Here I look among 11 crystals that contain caesium for one with a minimum direct gap of 5.06 eV within 0.20 eV, calculating each candidate in turn with r2SCAN in the unnamed code. I did not relax the structures again, as this had been done beforehand with PBEsol.

For every candidate the mean atomic mass is known beforehand:

| candidate | structure | mean atomic mass (u) |
|---|---|---|
| CsAs4F13 | I-4 | 37.75 |
| CsAg3S2 | C2/m | 86.77 |
| Cs2RbInF6 | Fm-3m | 58.01 |
| Cs2Ag4IBrCl4 | Pm | 87.16 |
| Cs5RbCl6 | P-3m1 | 80.23 |
| CsKAs2F12 | P-1 | 34.36 |
| CsCuH2O2 | C2 | 38.41 |
| Cs4P2S5 | Cm | 68.54 |
| Cs3Rb3IBr2Cl3 | Cmm2 | 87.35 |
| CsRbBi2F8 | P2/m | 65.69 |
| Cs2Pt3Se2S2 | Fmm2 | 119.24 |

Earlier results for crystals that contain caesium show that those with a higher mean atomic mass mostly have a smaller minimum direct gap. I use this to choose the next candidate. For Cs2Ag4IBrCl4, my first candidate, I obtain 2.63 eV. Too low. I move to a lower mean atomic mass and choose CsRbBi2F8 (65.69 u), which gives 5.17 eV. With this I have found the crystal for the target of 5.06 eV after two runs.